Calculations with PBE (GPAW) were used to establish which biaxial strain in the (010) plane brings the effective hole mass of SiGe3O8 (C2) to 2.913 mₑ, with a tolerance of 0.007 mₑ. Only the settings -1.6, -0.8, 0, +0.8 and +1.6 % were accessible in the calculations.

The first run, at +0.8 %, gives 2.893 mₑ. This is below the target, and since a single run does not show which direction to take, a second run follows at 0 %, giving 2.857 mₑ.

The linear estimate based on the last two runs is about +1.24 %. Running at the nearest available setting, +1.6 %, yields 2.916 mₑ. That is close enough to 2.913 mₑ, and the search concludes after three runs.